Calculations with MACE-MPA-0, run in MACE, are used to find the pressure at which Ba2SrTi3O9 (Cmmm) has a mean nearest-neighbour distance of 2.12 Å to within 0.01 Å. The available settings are limited to 0, 5, 10 and 20 GPa.

A first run at 0 GPa yields 2.16 Å.

5 GPa is chosen next because the value is too high and pressure usually brings the atoms closer together. It gives 2.14 Å.

A straight line through the last two runs reaches the target at about 10.0 GPa. The nearest available setting is 10 GPa, which gives 2.12 Å.

This is within the tolerance, so the search ends.